**Dependence of the maximum zone-centre phonon frequency without LO shift of Si5Ge (I-4m2) on the biaxial strain in the (001) plane**

The question is at which biaxial strain in the (001) plane the maximum zone-centre phonon frequency without LO shift of Si5Ge (I-4m2) reaches 502.35 cm⁻¹, within 0.80 cm⁻¹. Calculations with PBE in VASP provide the answer. Calculations are available only at -2.25, -1.5, -0.75 and 0 %, so the search is confined to these settings.

A first run at 0 % produces 487.41 cm⁻¹.

With the first run placed at one end of the range of settings and its result too low, the remaining candidates all lay on one side, and the following run, at -1.5 %, gave 497.00 cm⁻¹.

The straight line connecting the two latest results crosses the target at about -2.34 %, and the nearest available choice, -2.25 %, gives 502.66 cm⁻¹.

This is close enough to the target of 502.35 cm⁻¹, and the search ended after three runs.